Among 16 sheets that contain selenium, I look for one whose electron affinity is 3.996 eV within 0.070 eV. Each candidate gets its own r2SCAN calculation in VASP. For the structures, I used the result of a relaxation with PBE+D3(BJ) done before these runs. The table gives the band gap of each candidate, taken from earlier calculations.

```
candidate                          form  band gap (eV)
WSe2                           4 layers            1.1
As2Se3                         3 layers            1.3
MgIn2Se4                       2 layers            1.0
Bi2TeSe2                       3 layers            0.9
GeSn2Se6                       2 layers            0.6
WMoTeSe3                       2 layers            1.0
Zr2Hf2Se3S5                    2 layers            0.9
Y2Se3                          3 layers            2.1
MoSe2           turned 180°, Se over Mo            1.2
Sb2Se3                         4 layers            0.9
ZrHf2Se3S3                 single layer            1.0
Hf2TiSe6                       2 layers            0.2
Hf3Se2S4                   single layer            1.2
GaSe         parallel, Se over a hollow            1.9
TiSn2Se6                   single layer            0.0
Sb4Te5Se                       2 layers            0.5
```

The choice follows what earlier results show for sheets that contain selenium, namely that the electron affinity tends to fall as the band gap rises.

First I calculate MgIn2Se4 and get 4.571 eV.

That is too high, so I take a crystal with a larger band gap next: As2Se3, whose band gap is 1.3 eV. It gives 3.994 eV.

This crystal meets the target, and I end the search.